Which of these 14 crystals that contain arsenic has a shear modulus of 75 GPa, within 2 GPa? The shear modulus is calculated with PET-OMAD-S in UPET 0.3.1, one candidate at a time.

Earlier calculations have already provided the volume per atom for all candidates. They are:

| candidate | structure | volume per atom (Å³) |
|---|---|---|
| Al2GaAs2N | I-4m2 | 17.69 |
| Al3In3AsP5 | P1 | 23.16 |
| BaPdAs | P-6m2 | 25.45 |
| GaAs | NiAs type | 18.98 |
| ZrCoAs | half-Heusler | 16.10 |
| BaAgAs | P-6m2 | 27.08 |
| AlIn3SbAsP2 | Cm | 26.83 |
| ZnSnAs2 | Amm2 | 25.06 |
| Al2GaAs2N | Imm2 | 18.10 |
| AlGa2As2P | Cm | 21.88 |
| GaIn2As3 | I-4m2 | 26.35 |
| In5Sb3As2 | I-4m2 | 31.99 |
| ScTaAl2As2 | F222 | 16.65 |
| GaIn2As3 | P3m1 | 26.43 |

For crystals that contain arsenic, earlier results point to a rule: a larger volume per atom usually means a lower shear modulus. That guides the choice of candidates.

We start with ZrCoAs, which gives 80 GPa.

The result is above the target, so the next candidate should have a larger volume per atom. Al2GaAs2N (I-4m2), with 17.69 Å³, comes out at 46 GPa.

Going by a linear estimate through the last two results, the target needs a volume per atom of about 16.33 Å³. Next is ScTaAl2As2, closest at 16.65 Å³, which gives 74 GPa.

This is the crystal the search was after, found after three runs.